### Searching crystals of two elements for a given volume per atom

We search 11 crystals of two elements for a volume per atom of 6.3 Å³, allowing 0.7 Å³. The candidates are calculated one after another with BLYP, using GPAW. The following table gives the known mean atomic mass for each candidate.

| candidate | structure | mean atomic mass (u) |
|---|---|---|
| NbRh | P4/mmm | 98 |
| ScAs | rock salt | 60 |
| BN | zinc blende | 12 |
| BaS | rock salt | 85 |
| LiCl | rock salt | 21 |
| Ag2O | Pn-3m | 77 |
| InPd | CsCl type | 111 |
| SiC | zinc blende | 20 |
| GaAs | Pmm2 | 72 |
| PbS | rock salt | 120 |
| AlAs | zinc blende | 51 |

The choice is guided by earlier results for crystals of two elements, in which a higher mean atomic mass mostly comes with a larger volume per atom.

First, PbS is calculated. The result is 28.9 Å³. To bring the value down, we pick a crystal whose mean atomic mass is lower: SiC, at 20 u. The result is 10.8 Å³. Too high. A lower mean atomic mass should help, so the next candidate is BN, with a mean atomic mass of 12 u. It gives 6.0 Å³. Since this result lies within the tolerance, this crystal is the one sought.